Among 12 crystals of space group I-42d that contain sulfur, I want the one whose lattice parameter c comes to 8.76 Å within 0.10 Å. The lattice parameter c is calculated with r2SCAN in the unnamed code, candidate by candidate. The candidates with their known mean atomic mass:

<table>
<tr><th>candidate</th><th>mean atomic mass (u)</th></tr>
<tr><td>AuBS2</td><td>67.97</td></tr>
<tr><td>Ga2SiS</td><td>49.90</td></tr>
<tr><td>Ga2GeS</td><td>61.03</td></tr>
<tr><td>Mg2SeS</td><td>39.91</td></tr>
<tr><td>SiS2</td><td>30.74</td></tr>
<tr><td>NaGaS2</td><td>39.21</td></tr>
<tr><td>MgHgS2</td><td>72.25</td></tr>
<tr><td>AlAgS2</td><td>49.74</td></tr>
<tr><td>InAgS2</td><td>71.70</td></tr>
<tr><td>NaInS2</td><td>50.48</td></tr>
<tr><td>Cd2SeS</td><td>83.96</td></tr>
<tr><td>CdZnS2</td><td>60.48</td></tr>
</table>

Among crystals of space group I-42d that contain sulfur, a higher mean atomic mass has mostly gone with a larger lattice parameter c in earlier results, so I let the mean atomic mass guide my choice.

First candidate: Cd2SeS. Its lattice parameter c comes out as 12.00 Å.

Above target, so I go to NaGaS2, with a lower mean atomic mass of 39.21 u, and get 9.10 Å.

Drawing a straight line through the last two points, I expect the target near a mean atomic mass of 33.96 u. I take SiS2 (30.74 u) and get 8.70 Å.

That is the one. I stop here.